## Finding the pressure that gives YGaN2 (P-4m2) a set density

The task: find the pressure that gives YGaN2 (P-4m2) a density of 5.35 g/cm³, within 0.01 g/cm³. We calculate with AM05 in Quantum ESPRESSO 7.5. Only a fixed set of settings is available: 0, 2.5, 5 and 7.5 GPa.

Run one uses 5 GPa and yields 5.53 g/cm³. Physics points the way here: pressure raises the density. With the value too high, we pick 0 GPa. The result is 5.34 g/cm³. This lies within the tolerance of the target, so the search ends. We interpolate between the runs. Exactly 5.35 g/cm³ comes at about 0.26 GPa.